## Mean nearest-neighbour distance of ThReB4 (Cmmm) against biaxial strain in the (001) plane, aiming for a target value

Aim: find the biaxial strain in the (001) plane at which ThReB4 (Cmmm) has a mean nearest-neighbour distance of 2.0226 Å, within 0.0020 Å. The runs use MACE-MPA-0 in MACE. We can run at -1, 0, +1 and +2 % and at no other settings.

Starting at 0 %, the result is 2.0345 Å.

Current result too high. Physically, stretching a crystal usually moves its atoms apart. That points towards -1 %, which returns 2.0232 Å. Inside the tolerance, so no further runs are needed. Two runs in all.